Target for BaSrZrHfO6 (Pmmm): a lattice parameter a of 4.0949 Å, within 0.0040 Å. I change the pressure and calculate each setting with SevenNet-l3i5+D3(BJ) in SevenNet. For this, I am restricted to runs at 0, 2.5, 5, 7.5 and 10 GPa.

First setting tried: 0 GPa. Result: 4.1736 Å. Result is too high. From physics, pressure usually shortens the lattice parameters. Next I ran 5 GPa, and it gave 4.1327 Å. Drawing a straight line through the last two points puts the target near 9.6 GPa. At 10 GPa, the nearest available, the result is 4.0965 Å. Good enough: the result is within tolerance, and I made three runs in total.

All runs from this entry, in the order I carried them out, are in the table below.

```
pressure (GPa)   a (Å)
0               4.1736
5               4.1327
10              4.0965
```